Screening crystals of space group Pm for a target band gap

The aim of this numerical experiment is to find, among 10 crystals of space group Pm, one whose band gap is 1.743 eV within 0.040 eV. The band gap is calculated with HSE06@PBE in GPAW 26.7.0, one candidate at a time. The structures used here were not relaxed in the present calculations but had previously been relaxed with r2SCAN. The following table lists the mean atomic mass of each candidate, which is already known.

| candidate | mean atomic mass (u) |
|---|---|
| Al3Ga2InP6 | 43.42 |
| AlInB2N4 | 27.43 |
| Si5Ge6Sn | 57.91 |
| ZnCd3Te4 | 114.13 |
| Al3Ga2InAs6 | 65.40 |
| Zn3CdO4 | 46.57 |
| AlGaIn2N4 | 47.80 |
| Mg4Ga2Ag2Se7S | 64.83 |
| Al3Ga2InSb6 | 88.81 |
| YGaIn2N4 | 55.54 |

The choice of candidate follows a trend seen in earlier results for crystals of space group Pm: where the mean atomic mass is higher, the band gap is mostly smaller.

We begin with YGaIn2N4, and the calculation gives 1.650 eV.

Because the last result is too low, we move to AlGaIn2N4, whose mean atomic mass of 47.80 u is lower. The calculation yields 1.727 eV.

The crystal therefore matches the target within the tolerance and is the one the search was looking for.